Finding the biaxial strain in the (0001) plane that gives CdAs2O6 (P-31m) the wanted minimum direct gap

The goal is a minimum direct gap of 3.8 eV for CdAs2O6 (P-31m), with a tolerance of 0.1 eV, and the setting we vary is the biaxial strain in the (0001) plane. Each run is an HSE06+D3(BJ) calculation in VASP. We took the structures as relaxed with PBEsol and then ran the calculations on them. We can only run the calculation at a fixed set of settings, namely 0, +1, +2 and +3 %.

Starting at 0 %, the result is 4.4 eV.

So the opening run was at the edge of the range, and it gave too high a value. There is no room to go further out, which means every remaining candidate is on one side. We take +2 % next and get 3.8 eV.

That meets the target of 3.8 eV within the tolerance. The search took two runs in total.